### Selecting among crystals with the rock-salt structure by mean nearest-neighbour distance

Among 12 crystals with the rock-salt structure, the task is to find one with a mean nearest-neighbour distance of 2.7584 Å, within 0.0300 Å. The mean nearest-neighbour distance is calculated with MS-B86bl in VASP, one candidate at a time. The table below lists the mean atomic mass of each candidate, which is already known.

```
candidate,mean atomic mass (u)
TaC,96.5
YN,51.5
GaSe,74.3
InAs,94.9
InSe,96.9
MgSe,51.6
GaTe,98.7
GaS,50.9
CdTe,120.0
CdSe,95.7
GaAs,72.3
MoC,54.0
```

Among crystals with the rock-salt structure, a higher mean atomic mass has mostly gone together with a larger mean nearest-neighbour distance in earlier results, and the search uses this to choose the next candidate. We start with MoC, which gives 2.1784 Å. The result is below the target. We therefore move to a crystal with a higher mean atomic mass, namely GaTe (98.7 u), which gives 2.9214 Å. A linear estimate from the last two results places the target near a mean atomic mass of 88.9 u. The closest remaining candidate is InAs (94.9 u), which gives 2.8484 Å. That is too high. A candidate with a lower mean atomic mass is needed, so GaSe (74.3 u) comes next and gives 2.7593 Å. This crystal meets the requirement, and the search ends here.